Target: a maximum atomic spin moment of 2.765 μB for CrSBr (single layer), within 0.010 μB. Variable: share of Cr replaced by Co. Method: PBEsol in VASP 6.6.1. The structures used here come from a prior relaxation with PBE. For this search, runs are limited to 0, 25, 50 and 75 %.

Starting point: 50 %, with a result of 2.792 μB. The value is too high. With a single run the direction is unknown, so a second run follows at 75 %, giving 2.727 μB. Final state of the search: no setting within the tolerance. The results for the neighbouring settings 50 % and 75 % enclose 2.765 μB. Of the two, 50 % comes closest, at 2.792 μB. The straight-line estimate for reaching the target is about 60 %.